This section determines the pressure that brings the band gap of Si2N2O (Cmc2_1) to 5.328 eV, to within 0.030 eV, using PBEsol as implemented in Quantum ESPRESSO. Calculations are available only at the settings 0, 5, 10 and 20 GPa.

At 0 GPa, the first calculation yields 4.948 eV. The result of the first run, made at an end of the range, is too low. Only settings on one side are left, and 5 GPa comes next, giving 5.313 eV. Since this value is within the tolerance of the target value, no further runs are needed.